### The formation energy of crystals of three elements and the selection of a candidate

Among 14 crystals of three elements, the aim is to find one with a formation energy of 0.5390 eV/atom, within 0.1000 eV/atom, calculating one candidate at a time with r2SCAN in GPAW.

The following table gives the known mean atomic mass of every candidate.

| candidate | structure | mean atomic mass (u) |
|---|---|---|
| Zn2TeSe | R3m | 84.33 |
| V4FeS8 | F-43m | 39.70 |
| Ba2NiF6 | I4/mmm | 49.70 |
| Ge3Pb2C | P3m1 | 107.38 |
| Mn2CrO4 | C2/c | 32.27 |
| TiTaW6 | Pmmm | 166.48 |
| Rb4GeO4 | P-1 | 53.17 |
| Hf5NbN6 | C2/m | 89.12 |
| CoPdSn2 | P-3m1 | 100.69 |
| Sc3MnS4 | Pm-3m | 39.76 |
| Zr5HfN6 | P-6m2 | 59.89 |
| Si3GeO8 | Fmm2 | 23.74 |
| Rb2PtGe2 | P-3m1 | 102.26 |
| Na3SbS4 | I-43m | 39.87 |

For crystals of three elements, earlier results indicate that a higher mean atomic mass usually comes with a higher formation energy. The search uses this as a guide.

1. The first candidate is V4FeS8, with a formation energy of -1.0802 eV/atom.
2. Next comes CoPdSn2, chosen for its higher mean atomic mass of 100.69 u because the last result was too low, and it yields -0.1710 eV/atom.
3. To bring the value up, the next candidate is Rb2PtGe2, whose mean atomic mass is higher at 102.26 u. The result is -0.1263 eV/atom.
4. The result is too low, so the next candidate should have a higher mean atomic mass: Ge3Pb2C, at 107.38 u, which gives 0.5498 eV/atom.

Here the tolerance is met, and this crystal is the one that was looked for.